## Among films with (001) faces, a crystal with the right ionisation energy

Among 10 films with (001) faces, the search looks for one whose ionisation energy comes to 5.422 eV, give or take 0.100 eV, calculating candidates one by one with LDA in VASP 6.6.1. All values refer to crystal structures that were relaxed beforehand with r2SCAN.

The table below gathers the band gap of each candidate, taken from earlier calculations.

```
candidate     crystal structure    film  band gap (eV)
GeO2(001)              P4_12_12   7.2 Å          2.171
AuO(001)                   C2/c   5.1 Å          0.172
TaInO4(001)                P2/c  10.4 Å          2.687
Pb3Se2S(001)               Immm  12.8 Å          0.851
NaBrO3(001)               P2_13  13.3 Å          4.431
Hf2N2O(001)                C2/c   9.6 Å          0.645
GaAs(001)                  Pa-3   6.9 Å          1.236
SrS(001)              rock salt  12.0 Å          2.331
BaWO4(001)               I4_1/a   9.4 Å          4.428
CaZnF4(001)              I4_1/a  11.0 Å          4.871
```

For films with (001) faces, previous calculations show that those with a larger band gap usually also have a higher ionisation energy, and the search makes use of this trend. The search starts with Pb3Se2S(001), which gives 4.938 eV. That is too low, so the next candidate should have a larger band gap: GeO2(001), with 2.171 eV. It gives 8.234 eV. Drawing a straight line through the two latest results suggests a band gap of roughly 1.045 eV. The nearest remaining candidate is GaAs(001), at 1.236 eV, which yields 5.453 eV. The result sits close enough to the target to settle the matter, and the search ends with this crystal after three runs.